Biaxial strain in the (001) plane needed for a target mean nearest-neighbour distance of TaNb2N3 (Cm)

Aim: find the biaxial strain in the (001) plane at which the mean nearest-neighbour distance of TaNb2N3 (Cm) reaches 2.196 Å, within 0.002 Å. Calculations with PET-OMAD-S in UPET answer this. Calculations can be done at -2.4, -1.6, -0.8 and 0 % and at no other setting.

First run at 0 %. Result: 2.205 Å.

Result so far: too high. From physics, stretching a crystal usually moves its atoms apart. The search therefore continues with -0.8 %, which gives 2.197 Å.

This matches 2.196 Å within the tolerance. The search stops after two runs.